Which biaxial strain in the (001) plane gives KLaSiS4 (P2_1/m) a band gap of 2.464 eV, to within 0.010 eV? This is determined by calculations with PBEsol in VASP 6.6.1. No settings other than -1.2, 0, +1.2 and +2.4 % can be run.

The search begins at -1.2 %, which gives 2.369 eV. The value from the first run, taken at a range limit, is under the target. The search continues on the one open side with 0 %, which gives 2.462 eV. This is within the tolerance, and the search ends after two runs.